Here 9 crystals of space group Pnma are checked one at a time for a volume per atom of 13.657 Å³, to within 0.700 Å³, using PET-OMAD-S in UPET 0.3.1.

The mean atomic mass of every candidate is already known and listed below.

| candidate | mean atomic mass (u) |
|---|---|
| Ga2Se3 | 75.27 |
| HfWSi | 130.14 |
| SrLiSb | 72.11 |
| NaTaO3 | 50.39 |
| Ni4B3 | 38.17 |
| Li2O | 9.96 |
| PdSi | 67.25 |
| ZrNi | 74.96 |
| Sc2PbTe4 | 115.36 |

In earlier results for crystals of space group Pnma, the volume per atom was mostly larger where the mean atomic mass was higher. This helps decide which candidate to try.

For ZrNi, the first candidate, the calculation gives 16.085 Å³. The result is too high. We move to PdSi, whose mean atomic mass is lower at 67.25 u, and get 14.527 Å³. That is above the target. A crystal with a lower mean atomic mass should help, so NaTaO3 (50.39 u) is next, giving 11.787 Å³. The window for the mean atomic mass is 50.39 u to 67.25 u, based on the results so far and the rule guiding the search. Checked against the untried candidates, it comes up empty. The nearest value we found was 14.527 Å³, for PdSi. The search ends without a match.